Our aim is to find the strain along [001] under uniaxial stress at which ZrNbO4 (P4/mmm) has a density of 6.162 g/cm³, within 0.005 g/cm³. To this end we carry out a series of PET-OMat-S calculations in UPET. Here the choice is limited: a run can be performed at 0, +0.8, +1.6 and +2.4 %, and at no other setting.

The first run, at 0 %, gives 6.271 g/cm³. So far the result is too high. Physics tells us that stretching a crystal usually lowers its density, and following that hint we move to +1.6 %, where the value comes out at 6.197 g/cm³. A linear estimate from the last two runs places the target near +2.36 %. The nearest setting we can use is +2.4 %, and there the calculation gives 6.162 g/cm³. Since this is within the tolerance of the target, the search ends at this point.